## Finding the strain along [010] under uniaxial stress that gives Ge3SnO8 (Immm) the band gap we want

Which strain along [010] under uniaxial stress gives Ge3SnO8 (Immm) a band gap of 3.178 eV, to within 0.020 eV? We find out by calculating with HSE06@PBE in GPAW. We take the crystal structures as relaxed beforehand with PBEsol, and compute everything here on top of them. The settings we can actually compute are -2.4, -1.2, 0, +1.2 and +2.4 %, and that is the full list.

The first run, at +1.2 %, gives 2.929 eV. We're below the target, but with a single run we can't tell which direction helps. So we run at +2.4 % and get 2.865 eV. Fitting a straight line to the last two results, we land at roughly -3.5 %. The closest setting is -2.4 %, and there we get 3.173 eV. That falls inside the tolerance around the target, and we are done after three runs.

This table collects the runs described above, in the order we did them.

```
strain (%),band gap (eV)
1.2,2.929
2.4,2.865
-2.4,3.173
```